We want to find the share of S replaced by Se at which CdS (rock salt) has a bulk modulus of 66.7 GPa, to within 0.5 GPa, using PBE calculations in VASP 6.6.1. Calculations are available only at the following settings: 0, 25, 50, 75 and 100 %.

At 0 %, the first run gives 71.9 GPa. Starting at the limit of the range, the first run gave too high a value. The remaining settings all lie on one side of it. Of these, 25 % comes next. Its run gives 69.5 GPa.

The last two runs, joined by a straight line, suggest about 54 %. We therefore try 50 %, the nearest available setting, which gives 66.5 GPa. The result lies within the tolerance of the target value, so no further runs are needed.

It is useful to see these runs side by side, so the table below repeats each of them in the order in which it was made.

<table>
<tr><th>share replaced (%)</th><th>bulk modulus (GPa)</th></tr>
<tr><td>0</td><td>71.9</td></tr>
<tr><td>25</td><td>69.5</td></tr>
<tr><td>50</td><td>66.5</td></tr>
</table>